### Choosing among films that contain niobium by electron affinity

In this exercise, the electron affinity of 8 films that contain niobium is calculated one candidate at a time, using LDA in SIESTA, until one comes within 0.1 eV of 3.8 eV. The geometries come from an earlier relaxation with PBEsol.

Earlier calculations give the band gap of each candidate, as listed in the table below.

| candidate | crystal structure | film | band gap (eV) |
|---|---|---|---|
| NbVO5(010) | Cm | 7.4 Å | 1.842 |
| YNbO4(001) | P2/c | 7.9 Å | 3.561 |
| LiNbO3(11-20) | R3c | 7.7 Å | 2.585 |
| NbAlO4(010) | Pnc2 | 11.5 Å | 2.864 |
| TaNbAg2O6(11-20) | R-3 | 8.2 Å | 1.647 |
| LiNbS3(11-20) | R-3 | 12.3 Å | 0.968 |
| NaNbO3(11-20) | R3c | 5.5 Å | 3.241 |
| NbGaO4(100) | C2/m | 11.9 Å | 3.158 |

Previous work on films that contain niobium shows that a larger band gap mostly comes with a smaller electron affinity, which gives us a sensible order in which to try the candidates.

The search begins with TaNbAg2O6(11-20), for which the result is 4.6 eV. To bring the value down, we pick a crystal with a larger band gap: LiNbO3(11-20), at 2.585 eV. This gives 4.8 eV. The result for LiNbO3(11-20) moved away from the target, against the rule of thumb, so the band gap is not all that matters. The search continues. To bring the value down, we pick a crystal with a larger band gap: YNbO4(001), at 3.561 eV. This gives 3.8 eV. This is the crystal we were looking for, so the search stops here.